### Matching a target electron affinity within sheets that contain tellurium

The aim is to identify, among 9 sheets that contain tellurium, a crystal with an electron affinity of 3.65 eV within 0.03 eV, calculating the electron affinity of one candidate after another with HSEsol in VASP. Structural relaxation was done separately, with rev-vdW-DF2, prior to the calculations reported here. For each candidate the band gap is already known from earlier calculations, and these values are collected in the following table.

| candidate | form | band gap (eV) |
|---|---|---|
| Mo2Te3Se | 2 layers | 1.331 |
| SnTe | single layer | 0.819 |
| SnSb2Te4 | 2 layers | 0.522 |
| CrGeTe3 | 2 layers | 0.931 |
| PbSb2Te4 | parallel, Te over Sb | 0.738 |
| MoTe2 | single layer | 1.650 |
| WTe2 | single layer | 1.600 |
| GeSnSb4Te8 | single layer | 0.809 |
| GeBi2Te4 | single layer | 1.349 |

Earlier results for sheets that contain tellurium show that those with a larger band gap mostly have a smaller electron affinity, and this guides the choice of candidates. The crystal SnSb2Te4 comes first, and its electron affinity turns out to be 4.44 eV. The value is too high, which points to a larger band gap. The next choice, GeBi2Te4 at 1.349 eV, yields 4.25 eV. That is too high, so a crystal with a larger band gap is chosen next: MoTe2, whose band gap is 1.650 eV. It gives 3.64 eV. This result lies within the tolerance, and the crystal is the one sought.